The pressure at which InCuAg (P-6m2) reaches a target volume per atom

Runs with r2SCAN in VASP are used to find the pressure at which InCuAg (P-6m2) has a volume per atom of 16.2 Å³, to within 0.1 Å³. Calculations are available only at the following settings: 0, 3, 6 and 9 GPa.

At 0 GPa, the first run yields 17.1 Å³. Because pressure lowers the volume per atom, a value that is too high points the search towards 6 GPa, where the result is 16.2 Å³. This is within the tolerance, and the search ends after two runs.